This section looks for one among 9 crystals of three elements with a minimum direct gap of 0.8 eV, within 0.2 eV. Candidates are calculated one at a time with r2SCAN in VASP.

The following table gives the mean atomic mass of every candidate. This property is known in advance.

```
candidate          mean atomic mass (u)
Cd4CBr4 (I4/mmm)                  86.81
HgAl2Se4 (spinel)                 81.49
CsAsI4 (Cmmm)                    119.24
Ba3CaBr8 (Pm-3m)                  90.94
KHF2 (R-3m)                       19.53
SiGeO4 (P-6m2)                    27.45
Sc2AlN3 (P-3m1)                   26.49
KGe2Br5 (I4/mcm)                  72.98
ZrSiC2 (R3m)                      35.83
```

Earlier results for crystals of three elements show that those with a higher mean atomic mass mostly have a smaller minimum direct gap. This guides the choice.

First, SiGeO4 is calculated. The result is 5.0 eV.

The value is too high. So the search moves to a higher mean atomic mass. The next candidate is Cd4CBr4 (86.81 u), which gives 0.7 eV.

This crystal fits. Two runs were made in all.